## Adjusting the biaxial strain in the (0001) plane to reach a target density in ScGe2BiSe5 (P3m1)

The task was to determine the biaxial strain in the (0001) plane that brings the density of ScGe2BiSe5 (P3m1) to 5.766 g/cm³ within 0.009 g/cm³. I used rev-vdW-DF2 in VASP 6.6.1 for this. Only the settings -1, 0, +1 and +2 % can be run, and no values in between.

At 0 %, the first calculation gave 5.827 g/cm³. It is known that stretching a crystal usually lowers its density. As the value was too high, the next run used +2 %, and the result was 5.713 g/cm³. On a straight line through the two latest runs, the target falls at about +1.1 %. The run at +1 %, the closest available, gave 5.766 g/cm³. As this is within the tolerance, no further runs were needed. The search took three runs in total.